### Matching a wanted volume per atom among crystals that contain tin

Our task is to find, among 8 crystals that contain tin, a crystal whose volume per atom is 11.30 Å³, within 0.50 Å³. Each candidate is calculated in turn with SevenNet-l3i5, using SevenNet.

Before any calculation, we already know the mean atomic mass of each candidate, as listed below.

| candidate | mean atomic mass (u) |
|---|---|
| BaSr3Sn4O12 (Pmm2) | 53 |
| MgSi2SnO7 (C2) | 28 |
| Sr4Li4AlSn3 (P3m1) | 63 |
| Ag8Sn (I4/mmm) | 109 |
| SrSnO3 (cubic perovskite) | 51 |
| Si7Ge2Sn2C (Cm) | 49 |
| Na2InSn (F-43m) | 70 |
| Sn7Se5S2 (C2/m) | 92 |

For crystals that contain tin, earlier results suggest that mean atomic mass and volume per atom mostly rise together. A candidate with a higher mean atomic mass is therefore likely to have a larger volume per atom, and we choose accordingly.

Our first candidate, Sr4Li4AlSn3, has a volume per atom of 28.76 Å³. Since we are above the target, we choose a crystal with a lower mean atomic mass. MgSi2SnO7, at 28 u, gives 11.64 Å³. That is close enough to the target of 11.30 Å³, so this crystal is our answer.